### Finding the pressure at which K4NaCl5 (I4/m) reaches a chosen maximum zone-centre phonon frequency without LO shift

The question is at which pressure the maximum zone-centre phonon frequency without LO shift of K4NaCl5 (I4/m) reaches 250 cm⁻¹, to within 4 cm⁻¹. We answer it by calculation with PBE in Quantum ESPRESSO. The calculations are limited to a fixed set of settings, namely 0, 2, 4 and 8 GPa, and no values in between are available.

At 2 GPa, the starting point, the result is 190 cm⁻¹. We are too low, but one run does not show which direction raises the value. A second run at 4 GPa gives 214 cm⁻¹.

A linear estimate from the last two runs puts the target at roughly 7.0 GPa. The nearest setting is 8 GPa, which gives 250 cm⁻¹. The result is close enough to the target of 250 cm⁻¹, and no further runs are needed.

The table below lists every run described above, in the order in which they were made.

```
pressure (GPa)  max. phonon at Γ, no LO shift (cm⁻¹)
2                                                190
4                                                214
8                                                250
```